## Finding the strain along [001] under uniaxial stress that gives MgCr2O4 (Cmcm) a chosen uniaxial stress

Here the strain along [001] under uniaxial stress serves as the setting to be tuned. The goal is a uniaxial stress of −1.487 GPa for MgCr2O4 (Cmcm), within 0.300 GPa, as calculated with PBE in Quantum ESPRESSO 7.5. Only the settings -1, -0.5, +0.5 and +1 % are accessible in the calculations.

The search begins at −1 %, which gives −2.850 GPa.

It is known that more stretching needs more tensile stress. With the current value too low, this fixes the side on which the next setting lies. The run at −0.5 % gave −1.382 GPa.

With this result, the target of −1.487 GPa is met within the tolerance. The search is complete.

Between the runs, the value −1.487 GPa is crossed at about −0.536 %, according to interpolation.